Finding the biaxial strain in its plane that gives WMo3S8 (single layer) a chosen band gap

I tried to determine the biaxial strain in its plane at which WMo3S8 (single layer) reaches a band gap of 1.322 eV, allowing a deviation of 0.030 eV. All runs were done with GFN1-xTB in tblite. I could only run the calculations at 0, +0.8, +1.6 and +3.2 %.

I started at 0 % and got 1.460 eV. The starting setting was already at the limit of the range, and the value was too high, so only one direction was left to search. The run with +1.6 % gave 1.170 eV. Using the last two runs for a linear estimate, I expected the target at roughly +0.76 %. At +0.8 %, the closest setting I had, the result was 1.309 eV. Since this lies within the tolerance, I took it as the final result and stopped.

For reference, the table gives each of these runs in the sequence I ran them.

```
strain (%),band gap (eV)
0,1.460
1.6,1.170
0.8,1.309
```